LiCl (rock salt): setting the density with the share of Cl replaced by Br

Using PBEsol in Quantum ESPRESSO, we look for the share of Cl replaced by Br that brings the density of LiCl (rock salt) to 3.3 g/cm³, with a tolerance of 0.1 g/cm³. The available settings are limited to 0, 25, 50, 75 and 100 %.

Starting at 0 %, the result is 2.2 g/cm³.

The value from the first run, made at one end of the range of settings, is too low. The remaining candidates all lie on one side of it. Taking 50 % next, we get 3.0 g/cm³.

A straight line through the last two runs reaches the target at about 69 %. The nearest setting available is 75 %, which gives 3.3 g/cm³.

This is close enough to the target, and no further runs are needed.